Screening crystals that contain scandium for a target formation energy

optB88-vdW calculations in CP2K, one candidate at a time, seek a formation energy of -1.369 eV/atom (within 0.070 eV/atom) among 10 crystals that contain scandium. Known mean atomic mass of the candidates:

```
candidate,structure,mean atomic mass (u)
Sc2GeTe2Se2,Imm2,82.24
ScHfW2Mo2,Imm2,130.50
YScInN3,Imm2,48.45
MgSc,CsCl type,34.63
Sc2Ge2Te5,Cm,97.02
Sc2GeSnTe5,R3m,102.14
Sc2TeSe,R-3m,74.12
ScN,rock salt,29.48
Sc2GeSe4,R3m,68.35
ScAlN2,P3m1,24.99
```

Earlier results for crystals that contain scandium show that a higher mean atomic mass mostly goes with a higher formation energy. This guides the choice among the candidates. The search starts with ScHfW2Mo2, whose formation energy comes out as -0.089 eV/atom. Too high, hence a lower mean atomic mass. Sc2GeSe4, at 68.35 u, gives -1.329 eV/atom. The value falls inside the tolerance, so the search stops with this crystal.